A crystal with a chosen ionisation energy among films that contain oxygen

There are 13 films that contain oxygen to choose from. We want one with an ionisation energy of 2.3 eV, give or take 0.2 eV. We calculate one candidate at a time with WC in SIESTA. The table below lists the mean nearest-neighbour distance of each candidate. These values come from earlier calculations.

| candidate | crystal structure | film | mean nearest-neighbour distance (Å) |
|---|---|---|---|
| MgZn3O4(10-10) | – | 11 Å, Mg at the surface | 1.942 |
| CO2(001) | P4_12_12 | 12.7 Å | 1.355 |
| Mg2Cd3O5(110) | – | 9 Å, Mg at the surface | 2.053 |
| Y2Si3N4O3(100) | P-42_1m | 11.5 Å | 1.760 |
| BaO(001) | rock salt | 8.2 Å | 2.670 |
| BaSrO2(110) | P4/mmm | 5.4 Å | 2.444 |
| Y3GaO6(0001) | – | 10 Å, Ga at the surface | 2.071 |
| SnO2(001) | rutile | 4.8 Å | 2.004 |
| In2O3(0001) | R-3c | 7.3 Å | 2.087 |
| GeSnO4(100) | Cmmm | 9.7 Å | 1.933 |
| YVO4(110) | I4_1/amd | 10.1 Å | 1.804 |
| Ba2SnO4(001) | I4/mmm | 13.4 Å | 2.261 |
| LiCuO2(100) | C2/m | 12.5 Å | 1.902 |

The choice was guided by earlier results for films that contain oxygen. In that group, those with a larger mean nearest-neighbour distance mostly have a lower ionisation energy.

First we calculate GeSnO4(100). It gives 7.7 eV. Since the result is too high, we look for a larger mean nearest-neighbour distance. BaSrO2(110) has 2.444 Å. Its result is 2.3 eV. This is within the tolerance. So this crystal is the one, found after two runs.